### Choice of share of O replaced by N for a target lattice parameter a in Al3InO6 (Cm)

At what share of O replaced by N does Al3InO6 (Cm) have a lattice parameter a of 12.3267 Å, to within 0.0100 Å? I find out with calculations in VASP, using PBEsol. The available settings are limited to 0, 5.56, 8.33 and 16.67 %. No other settings can be run.

A first calculation at 16.67 % yields 12.6448 Å. I began at an extreme setting, and the value came out too high. That leaves the settings on a single side, and of these I take 5.56 % next. The result is 12.2981 Å.

With the target enclosed by the runs at 5.56 % and 16.67 %, I take 8.33 % from the interval between them and obtain 12.3274 Å. The result falls inside the tolerance, and I stop the search at this point.